At what biaxial strain in the (001) plane does the mean nearest-neighbour distance of ScInSi2O7 (C2) reach 1.714 Å, to within 0.001 Å? Calculations with PBEsol in VASP 6.6.1 answer the question. Any answer has to come from a short list, since runs are available at -2, -1, 0, +1 and +2 % and nowhere in between.

The first run, at 0 %, gives 1.720 Å. So far the value is too high. Since stretching a crystal usually moves its atoms apart, the next setting to try is -2 %, which gives 1.714 Å. This falls within the tolerance of the target, and the search ends after two runs.